Among crystals that contain oxygen, one crystal with the wanted minimum direct gap

Calculations with optB86b-vdW+U in VASP 6.6.1 are made for one candidate after another, to find which of 8 crystals that contain oxygen has a minimum direct gap of 2.414 eV within 0.060 eV.

For all candidates the mean atomic mass is known in advance, as listed here.

| candidate | structure | mean atomic mass (u) |
|---|---|---|
| AlCuO2 | P6_3/mmc | 30.6 |
| GaCuO2 | P6_3/mmc | 41.3 |
| SiSn6O8 | F-43m | 57.9 |
| SiGe6O8 | F-43m | 39.5 |
| MgZnO2 | P-3m1 | 30.4 |
| CuScO2 | P6_3/mmc | 35.1 |
| SiPb6O8 | F-43m | 93.3 |
| InCuO2 | P6_3/mmc | 52.6 |

Earlier results for crystals that contain oxygen show that those with a higher mean atomic mass mostly have a smaller minimum direct gap. This guides the choice of candidates.

The first candidate is InCuO2, whose minimum direct gap comes out as 1.142 eV. This is too low, so a crystal with a lower mean atomic mass is taken next: AlCuO2, whose mean atomic mass is 30.6 u. It gives 3.216 eV. By a linear estimate from the last two results, the target corresponds to a mean atomic mass of about 39.1 u. The nearest remaining candidate is SiGe6O8, at 39.5 u. It gives 2.533 eV. A linear estimate places the target at a mean atomic mass of about 41.1 u. Among the remaining candidates, GaCuO2 is nearest with 41.3 u, and its result is 2.162 eV. The search ends here without a match. On the results so far and the rule guiding the search, the sought crystal should have a mean atomic mass between 39.5 u and 41.3 u, but none of the untried candidates falls in that range. The nearest result was that of SiGe6O8, at 2.533 eV.